Which of 9 crystals that contain barium has a formation energy of −1.97 eV/atom, within 0.08 eV/atom? The formation energy is calculated with r2SCAN in GPAW 26.7.0, one candidate at a time. The table lists the mean nearest-neighbour distance of every candidate, taken from earlier calculations.

\begin{tabular}{lrr}
\hline
candidate & structure & mean nearest-neighbour distance (Å) \\
\hline
BaGa2Au3 & P-3m1 & 2.81 \\
BaSbPO2 & P4/mmm & 2.39 \\
BaPbO3 & I4/mcm & 2.29 \\
Ba2SrSi6N2O12 & P3 & 1.77 \\
BaAgP & P6\_3/mmc & 2.88 \\
Ba2Bi & I4/mmm & 3.64 \\
BaHgAsF & P4/nmm & 2.75 \\
BaCaHf2O6 & Amm2 & 2.16 \\
Ba2NbBiO6 & Amm2 & 2.14 \\
\hline
\end{tabular}

For crystals that contain barium, earlier results link a larger mean nearest-neighbour distance to a higher formation energy in most cases. Candidates are chosen with this in mind.

The search starts with Ba2NbBiO6, which gives −2.60 eV/atom. Since the value is below the target, the search moves to a larger mean nearest-neighbour distance. BaSbPO2, at 2.39 Å, yields −1.16 eV/atom. A straight line through the two latest results gives a mean nearest-neighbour distance of about 2.25 Å. BaPbO3 comes nearest with 2.29 Å, and its result is −1.92 eV/atom. The search ends with this crystal.